Finding a target mean nearest-neighbour distance among crystals of space group P-4m2

The question is which of 12 crystals of space group P-4m2 has a mean nearest-neighbour distance of 2.17 Å, within 0.02 Å. The mean nearest-neighbour distance is calculated for one candidate at a time with r2SCAN+D3(BJ) in VASP.

The table below gives the known mean atomic mass of every candidate.

| candidate | mean atomic mass (u) |
|---|---|
| HgCdTe2 | 142.05 |
| AlGa3P4 | 45.01 |
| In2AsP | 83.88 |
| AlInP2 | 50.94 |
| Ga2SbAs | 84.03 |
| MgAu2F12 | 43.08 |
| Al2AsP | 39.96 |
| Cd2SeS | 83.96 |
| Mg2SeS | 39.91 |
| InBP2 | 46.89 |
| MgZnCl4 | 38.58 |
| Zn2SeO | 56.43 |

For crystals of space group P-4m2, earlier results indicate that the mean nearest-neighbour distance is mostly larger when the mean atomic mass is higher. This trend was applied when selecting candidates. The first candidate is MgAu2F12, for which 1.95 Å is obtained. The value lies below the target, and a candidate with a higher mean atomic mass is taken: In2AsP (83.88 u), which gives 2.57 Å. Following a straight line through the last two results, a mean atomic mass of about 57.56 u should fit. Zn2SeO, with 56.43 u, is the nearest remaining and gives 2.17 Å. The search is complete at this point. The crystal sought is this one, found after three runs.